For WMoSeS3 (P3m1), we search for the strain along [1-100] under uniaxial stress that brings the volume per atom to 18.291 Å³, allowing a deviation of 0.030 Å³. All runs use PBE+D3(BJ) in VASP 6.6.1. Only the following settings are available for runs: -3, -1.5, 0, +1.5 and +3 %.

Starting at -3 %, we find 17.587 Å³.

The value so far is too low. Since stretching a crystal usually gives it more volume, the next setting should be 0 %. The run at 0 % gives 17.935 Å³.

Drawing a straight line through the last two results, we expect the target near +3.1 %. We run at +3 %, the closest setting available, and obtain 18.287 Å³.

This result is close enough to the target of 18.291 Å³, and we stop here after three runs.

The table below lists every run described above, in the order in which it was carried out.

```
strain (%)  volume per atom (Å³)
-3                        17.587
0                         17.935
3                         18.287
```